# Selecting from crystals of two elements by effective electron mass

Which of the 11 crystals of two elements reaches an effective electron mass of 0.16 mₑ, within 0.01 mₑ? To answer this, LDA calculations in CP2K are run for one candidate at a time.

From earlier calculations, the minimum direct gaps of the candidates are as follows.

\begin{tabular}{lrr}
\hline
candidate & structure & minimum direct gap (eV) \\
\hline
Ga2O3 & C2/m & 2.267 \\
As3N5 & Imm2 & 1.703 \\
InCl & Cmcm & 0.862 \\
SiGe & P2\_1/m & 0.598 \\
Sb2Se3 & Pnma & 0.732 \\
SnO2 & P6\_3mc & 1.355 \\
SiC3 & P-4m2 & 1.869 \\
BAs & P-6m2 & 0.613 \\
CdSe & wurtzite & 0.425 \\
MgS & rock salt & 3.536 \\
SiC & zinc blende & 4.601 \\
\hline
\end{tabular}

The choice draws on earlier results for crystals of two elements: those with a larger minimum direct gap mostly show a larger effective electron mass.

The search opens with InCl, which gives 0.21 mₑ. Too high. Next comes CdSe, whose minimum direct gap is smaller, at 0.425 eV, and its result is 0.04 mₑ. From a linear estimate through the last two results, the target lies near a minimum direct gap of 0.733 eV. The closest remaining candidate is Sb2Se3, at 0.732 eV, which gives 0.16 mₑ. With this result, the crystal sought has been found.